The aim is to find the biaxial strain in the (001) plane at which Ge2SiN4 (P2_1/m) has a minimum direct gap of 2.79 eV to within 0.01 eV, using PBEsol in VASP. We can carry out calculations at -1.5, -0.75, 0, +0.75 and +1.5 %, and at no other settings.

At 0 % the result is 2.94 eV. The value lies above the target, so a second point at +1.5 % was calculated to fix the direction. It gives 2.79 eV. That is within the tolerance of the target, so the search stops here.